## Matching a chosen estimated Vickers hardness within crystals that contain silicon

Aim: among 13 crystals that contain silicon, find one with an estimated Vickers hardness of 7.75 GPa, within 0.70 GPa. Candidates are calculated one by one with PET-OMAD-S in UPET.

Values of mean nearest-neighbour distance for the candidates come from earlier calculations and are given below.

```
candidate,mean nearest-neighbour distance (Å)
SiGe4SnN8 (Pm),1.82
Si10GeSn (Cm),2.37
Si5Ge5Sn2 (Cm),2.44
Si11Sn (Cm),2.36
SiGe2Sn3 (Imm2),2.58
Si2Ge3SnN8 (R-3m),1.87
Si7GeSn2 (R3m),2.40
Si2Ge3Sn (I-4m2),2.45
Si5Sn (P3m1),2.39
Si9Sn (R3m),2.37
Si2GeSn (P-4m2),2.47
SiGe3Sn2N8 (Cm),1.95
Si7Sn (P3m1),2.38
```

In earlier results for crystals that contain silicon, the estimated Vickers hardness was mostly lower where the mean nearest-neighbour distance was larger. This rule, limited to crystals that contain silicon, informs the selection.

The search starts with Si2Ge3Sn, whose estimated Vickers hardness comes out at 4.74 GPa. Below the target, so the search moves to a smaller mean nearest-neighbour distance. Si11Sn, with 2.36 Å, gives 6.66 GPa. Too low. The next candidate should have a smaller mean nearest-neighbour distance, so SiGe3Sn2N8 (1.95 Å) is tried. It gives 21.26 GPa. The search ended without a match. The results so far and the rule guiding the search put the mean nearest-neighbour distance of the wanted crystal between 1.95 Å and 2.36 Å. No untried candidate falls in that range. The closest result was that of Si11Sn, at 6.66 GPa.